The aim here is to find the pressure for which CdHgTeSe (R3m) has a lattice parameter a of 4.5137 Å, to within 0.0050 Å. Calculations were carried out with the unnamed plane-wave code at the PBE level. Runs are available at 0, 1, 2 and 3 GPa and at no other settings.

The first run, at 2 GPa, gives 4.4810 Å.

Because pressure usually shortens the lattice parameters, a result that is too low points towards 1 GPa. The calculation at that setting gives 4.5133 Å.

This lies within the tolerance, and the search ends here.